# Pressure required for a target lattice parameter c in Ta3NbO10 (Amm2)

A target lattice parameter c of 9.413 Å, with a tolerance of 0.010 Å, is set for Ta3NbO10 (Amm2). The required pressure is located by calculations with PBEsol in VASP 6.6.1. Calculations can be carried out at 0, 1.5, 3 and 4.5 GPa and at no other settings.

The first run, at 0 GPa, gives 9.480 Å. The value obtained so far is too high. Since pressure usually shortens the lattice parameters, 3 GPa was run next, and 9.339 Å was obtained. By linear estimate, the target should be reached at about 1.4 GPa. The next run is therefore made at 1.5 GPa, which gives 9.408 Å. With this, 9.413 Å is reached within the tolerance, and no further setting is tried.